### Selection among films with (110) faces that contain sulfur of a crystal with a prescribed minimum direct gap

The aim is to identify, among 11 films with (110) faces that contain sulfur, one with a minimum direct gap of 1.5 eV within 0.1 eV. The candidates are calculated one after the other with PBE in GPAW. The table below lists the mean nearest-neighbour distance of the candidates, as obtained in earlier calculations.

```
candidate       crystal structure                     film  mean nearest-neighbour distance (Å)
MgSnPb4S6(110)               P2/m                    3.6 Å                                2.609
CdS(110)              zinc blende                   12.6 Å                                2.515
NaS2(110)                   I-42d                    3.4 Å                                2.318
AlCuS2(110)                 I-42d                    9.4 Å                                2.251
PbS(110)                rock salt                    4.2 Å                                2.727
ZnS(110)              zinc blende                   15.4 Å                                2.323
AgGaS2(110)                 I-42d                    6.1 Å                                2.321
Cd7Se2S5(110)                   –  15 Å, Se at the surface                                2.545
CdHgS2(110)                Pmn2_1                   14.6 Å                                2.522
YPbPS(110)                 P4/mmm                    5.8 Å                                2.745
LiPS3(110)                   C2/m                   22.5 Å                                2.137
```

Earlier results for films with (110) faces that contain sulfur show that those with a larger mean nearest-neighbour distance mostly have a smaller minimum direct gap. This is used to guide the choice of candidates.

1. The search begins with YPbPS(110), and its minimum direct gap is found to be 0.6 eV.
2. The value is too low. The next candidate is therefore CdS(110), whose mean nearest-neighbour distance is smaller, at 2.515 Å, and for which 1.5 eV is obtained.

Since this value lies within the tolerance, the crystal is identified as the one that was sought, two runs having been made in all.